**Search over share of Na replaced by Li for the lattice parameter b of Na4AgBr2Cl3 (Immm)**

Which share of Na replaced by Li brings the lattice parameter b of Na4AgBr2Cl3 (Immm) to 5.60 Å, within 0.02 Å? PBEsol calculations in the unnamed plane-wave code are made at several settings to find out. The available settings are limited to 0, 25, 50, 75 and 100 %.

The search starts at 0 %, which gives 5.72 Å. The starting setting lay at the limit of the range, and its value exceeded the target. All remaining candidates lay on one side of it. 50 % was tried next and gave 5.56 Å. The results at 0 % and 50 % bracket the target. At 25 %, between them, the value is 5.61 Å. This meets the target of 5.60 Å within the tolerance, and the search stops after three runs.